## Search among crystals that contain zinc for a crystal with the wanted band gap

This search looks for a crystal with a band gap of 2.45 eV, within 0.09 eV, among 11 crystals that contain zinc. Each candidate in turn gets a PBE0 calculation in VASP. Before these calculations, we relax all crystal structures with PBEsol. The table below lists the known mean atomic mass for every candidate.

```
candidate,structure,mean atomic mass (u)
MgZnCd2O4,P3m1,47.3
ZnGa4CdO8,F-43m,41.8
MgZnCd2S4,Cm,55.3
CaZnF4,Cmmm,30.2
ScZnInO4,R3m,41.3
ZnCdSe2,P3m1,83.9
Zn2TeSe,Pmn2_1,84.3
ZnCdSeS,P3m1,72.2
Zn3CdTe4,P-43m,102.4
ZnHgS2,P3m1,82.5
MgZn3Cd2O6,Cm,45.1
```

The choice follows a trend in earlier results for crystals that contain zinc: where the mean atomic mass is higher, the band gap is mostly smaller.

The first candidate is ZnGa4CdO8, with a band gap of 4.44 eV. To bring the result down toward the target, we choose a higher mean atomic mass: ZnCdSeS with 72.2 u, giving 2.39 eV. This crystal is the one the search looks for, so the search ends here.